## Finding the pressure at which ZrHfGe2O8 (I-4) reaches a target lattice parameter a

The goal is to find the pressure that brings the lattice parameter a of ZrHfGe2O8 (I-4) to 4.85 Å, with a tolerance of 0.01 Å. Each run is a PBE calculation in GPAW. You can only run the calculation at the following settings: 0, 2.5, 5 and 10 GPa.

Starting at 2.5 GPa, we obtain 4.90 Å. The current value is too high. We know that pressure usually shortens the lattice parameters. That points to 5 GPa as the next setting, and it gives 4.88 Å.

A straight line through the last two runs reaches the target at about 8.7 GPa. The nearest available setting is 10 GPa, which gives 4.85 Å. That meets the target of 4.85 Å within the tolerance, and the search ends.